Calculations with MEAM in LAMMPS are used to find, among 11 crystals of two elements, one whose maximum zone-centre phonon frequency without LO shift is 200 cm⁻¹ within 5 cm⁻¹. Candidates are taken one at a time. The search is guided by the mean atomic mass, known for all candidates and given below.

```
candidate	structure	mean atomic mass (u)
TiAl	WC type	37.42
Co2Ni	CdI2 type	58.85
Ti7V	P-6m2	48.25
FePd	P4/mmm	81.13
CoCu5	P2/m	62.78
TiNi	CsCl type	53.28
Mn3Ni5	Im-3m	57.28
CuPt3	Pmmm	162.20
CoCu	R-3m	61.24
Ni3Pt5	Cmm2	143.93
Cr5Co	Cmmm	53.15
```

For crystals of two elements, previous results indicate that the mean atomic mass and the maximum zone-centre phonon frequency without LO shift tend to move in opposite directions, a higher mean atomic mass mostly accompanying a lower maximum zone-centre phonon frequency without LO shift. The next candidate is chosen with this in mind.

Beginning with Co2Ni, the result is 268 cm⁻¹.

Since the result exceeds the target, FePd is chosen next for its higher mean atomic mass of 81.13 u. Its value is 163 cm⁻¹.

A straight line through the last two results puts the target at a mean atomic mass of about 73.28 u. Of the candidates left, CoCu5 comes closest (62.78 u), and it gives 231 cm⁻¹.

The search ends here without a result. By the rule applied and the data gathered, the mean atomic mass of the wanted crystal ought to lie between 62.78 u and 81.13 u. No remaining candidate has a value in this window. The closest approach was 231 cm⁻¹, for CoCu5.